The question: at which biaxial strain in the (001) plane does the in-plane stress of InBi3Se3S3 (R3m) reach -2.10 GPa, within 0.20 GPa? We answer it with PET-MAD-S 1.6+D3(BJ) calculations in UPET 0.3.1. The available settings are -2, -1, +1 and +2 %. No other values can be run.

Starting at +2 % gives 1.72 GPa.

We try +1 % next, because the value is too high and more stretching needs more tensile stress. The run gives 0.89 GPa.

A straight line through the last two runs reaches the target at about -2.6 %. The nearest available setting is -2 %. It gives -1.97 GPa.

This meets the target of -2.10 GPa. The search took three runs.

For reference, the full list of runs follows. They are in the order they were done.

\begin{tabular}{lr}
\hline
strain (\%) & in-plane stress (GPa) \\
\hline
2 & 1.72 \\
1 & 0.89 \\
-2 & -1.97 \\
\hline
\end{tabular}